The aim here is to find the strain along [11-20] under uniaxial stress at which the minimum direct gap of GaAs (wurtzite) reaches 0.308 eV, within 0.020 eV. This is done with calculations using PBEsol in VASP. Calculations can only be carried out at the following settings: 0, +1.2, +2.4 and +3.6 %.

The first run, at 0 %, gives 0.429 eV. Since the first result was too high and it came from the setting at the very end of the range, the search had to move in the only direction left. This led to +1.2 %, which gave 0.351 eV. A straight line through the last two runs reaches the target at about +1.9 %. The nearest setting available is +2.4 %, which gives 0.275 eV. The target of 0.308 eV lies between the results for +1.2 % and +2.4 %, which are neighbouring settings, but neither result is within the tolerance. The closest is +2.4 %, with 0.275 eV. A straight line between the two results reaches the target at about +1.9 %.

All of these runs are collected in the following table, in the order they were carried out.

| strain (%) | minimum direct gap (eV) |
|---|---|
| 0 | 0.429 |
| 1.2 | 0.351 |
| 2.4 | 0.275 |